**Finding the biaxial strain in the (0001) plane that gives Cd2TeSe (P3m1) the volume per atom we want**

We want the biaxial strain in the (0001) plane at which the volume per atom of Cd2TeSe (P3m1) reaches 32.7 Å³, within 0.1 Å³, and we find it with PBE+D3 calculations in CP2K. We can only run calculations at -1.6, -0.8, 0, +0.8 and +1.6 %, so those are the settings we have to work with.

Our first try is at -0.8 %, and it comes out at 31.8 Å³.

Right now we are too low. Here the physics helps: stretching a crystal usually gives it more volume. That points us to +0.8 %, which gives 32.4 Å³.

The linear estimate from the last two runs puts the target at about +1.60 %. So we go to +1.6 %, the nearest setting we have, which gives 32.7 Å³.

Close enough: the result sits within the tolerance, so the search ends here.